### Adjustment of biaxial strain in the (001) plane to reach a target density in FeCo3 (Cmmm)

The search concerns FeCo3 (Cmmm) and asks which biaxial strain in the (001) plane brings its density to 9.27 g/cm³, within 0.03 g/cm³. The answer is obtained from PBEsol calculations in VASP. Calculations are available only at -2.4, -1.2, 0, +1.2 and +2.4 %.

Initially, a run is made at 0 %. It returns 9.12 g/cm³.

Stretching a crystal usually lowers its density, as is known. As the value so far is too low, the search continues with −1.2 %, which produces 9.26 g/cm³. The value is thus close enough to the target of 9.27 g/cm³, and the search concludes.